### Determination of the pressure that yields a prescribed lattice parameter a in Ba2SrTi3O9 (Cmmm)

For Ba2SrTi3O9 (Cmmm), the pressure giving a lattice parameter a of 5.5635 Å within 0.0070 Å is searched for, using CHGNet 0.3.0 as implemented in the chgnet package. The settings considered here are restricted to 0, 4, 8, 12 and 16 GPa.

At 0 GPa, a value of 5.6664 Å is obtained. It is known that pressure usually shortens the lattice parameters. With the current value too high, the calculation was therefore repeated at 4 GPa, which yielded 5.6246 Å.

From a straight line through the two most recent results, the target is expected at about 9.8 GPa. The run is made at 8 GPa, the nearest available setting, and gives 5.5829 Å. Although the value moved toward the target, it did not reach it, and the search is continued at 12 GPa, which gives 5.5477 Å. No setting was found that meets the target. The results for 8 GPa and 12 GPa, which are adjacent, enclose 5.5635 Å, yet both lie outside the tolerance. The nearest value, 5.5477 Å, is obtained with 12 GPa, and a straight line between the two results reaches the target at roughly 10.2 GPa.